**Screening crystals that contain gallium for a given longitudinal speed of sound**

The aim is to find, among 13 crystals that contain gallium, a crystal with a longitudinal speed of sound of 5.46 km/s, to within 0.10 km/s. Each candidate is calculated in turn with PET-OMat-S+D3(BJ) in UPET.

The mean atomic mass is already known for each candidate, as listed below.

| candidate | structure | mean atomic mass (u) |
|---|---|---|
| GaN | zinc blende | 41.87 |
| Al2GaIn3P6 | P3m1 | 54.50 |
| AlGaB2N4 | Cm | 21.79 |
| Na2GaCoO4 | C2/m | 29.83 |
| GaIn2As3 | I-4m2 | 87.35 |
| Al2Ga5InSb8 | Cm | 93.22 |
| GaP | R-3m | 50.35 |
| GaIn5As6 | Cm | 91.11 |
| Ga2AsP | P-4m2 | 61.34 |
| Al3Ga3As5P | P3m1 | 57.97 |
| AlGa2In2AsP4 | Cm | 59.49 |
| Ga2AsP | Cm | 61.34 |
| Ga2AsP | Pmn2_1 | 61.34 |

Within crystals that contain gallium, earlier results link a higher mean atomic mass to a lower longitudinal speed of sound in most cases. I let this steer the search.

My first run is for GaIn5As6. The longitudinal speed of sound is 4.07 km/s. That is too low, so I turn to a crystal with a lower mean atomic mass: Ga2AsP (P-4m2), at 61.34 u. It gives 5.32 km/s. From a straight line through the two latest results, the target lies near a mean atomic mass of 58.01 u. Al3Ga3As5P, with 57.97 u, is closest and gives 5.43 km/s. The result is close enough to 5.46 km/s. I take this crystal as the answer.